Wanted is the pressure at which the mean nearest-neighbour distance of Ir (fcc) comes to 2.6965 Å, give or take 0.0010 Å. The answer comes from calculations with PBEsol in the unnamed plane-wave code. Results can be obtained at 0, 2.5, 5 and 10 GPa only.

The first run is at 0 GPa and gives 2.7083 Å. So far the value is too high. It is known that pressure usually brings the atoms closer together. This points to 5 GPa as the next setting. The result is 2.6970 Å. This meets the target of 2.6965 Å. The search took two runs.